We search 11 crystals that contain tin for a minimum direct gap of 0.722 eV, within 0.050 eV. Each candidate needs its own calculation. These use LDA in SIESTA. We start from known values. The table shows the formation energy of each candidate, taken from earlier calculations.

| candidate | formation energy (eV/atom) |
|---|---|
| Sc2Cd3SnO8 (Cm) | -2.3049 |
| MgSnTeS (Pmn2_1) | -0.8182 |
| NaSnN (P6_3mc) | -0.3943 |
| SnPbO2 (P4/nmm) | -1.4174 |
| Ge2Sn2Se3S (Pm) | -0.4003 |
| SnPbP2 (R3m) | 0.1631 |
| GeSnBi4Te8 (C2/m) | -0.2156 |
| HfSiSnO6 (P2) | -2.6152 |
| SiSn3S8 (R-3m) | -0.6059 |
| Hf2SnPbO6 (P4/mmm) | -2.8970 |
| HfSn3O8 (P2/m) | -2.5515 |

Earlier data on crystals that contain tin help here. In these, the minimum direct gap is mostly smaller where the formation energy is higher. This tells us which candidate to try.

First comes Hf2SnPbO6. The calculated minimum direct gap is 2.004 eV.

The result is above the target. The next candidate should have a higher formation energy. We take SnPbO2, whose formation energy is -1.4174 eV/atom. It gives 1.504 eV.

This is too high. So we pick a crystal with a higher formation energy: Ge2Sn2Se3S, with -0.4003 eV/atom. It gives 0.749 eV.

Ge2Sn2Se3S gives 0.749 eV, which is within the tolerance. The search is complete after three runs.